Using PBE+U in the unnamed code, we calculate the transverse speed of sound of one candidate after another from 13 crystals that contain oxygen until one comes within 0.1 km/s of 4.3 km/s. The table below gives the mean atomic mass of each candidate, which is known in advance.

| candidate | structure | mean atomic mass (u) |
|---|---|---|
| La2SnPbO6 | R-3 | 69.97 |
| AlGaCu2O4 | P-3m1 | 35.97 |
| ZrSiO4 | F-43m | 30.55 |
| HfGeO4 | F-43m | 52.52 |
| ZrGeO4 | Cmmm | 37.98 |
| Zn2AlGa2InO8 | C2/m | 38.57 |
| SrCeO3 | P3m1 | 55.15 |
| SiGeO4 | F-43m | 27.45 |
| La2TiPbO6 | R-3 | 62.89 |
| BaSrZrTiO6 | F-43m | 46.00 |
| La2HfPbO6 | R-3 | 75.95 |
| GaInCu2O4 | P-3m1 | 46.95 |
| SnSiO4 | F-43m | 35.13 |

Among crystals that contain oxygen, a higher mean atomic mass has mostly gone together with a lower transverse speed of sound in earlier results, and this is used to choose among the candidates.

The search begins with La2HfPbO6, for which the calculation gives 2.4 km/s. As the result lies below the target, the next choice is ZrGeO4, with a lower mean atomic mass of 37.98 u. It gives 4.3 km/s. The result fits the target, so this is the crystal in question. In all, two runs were made.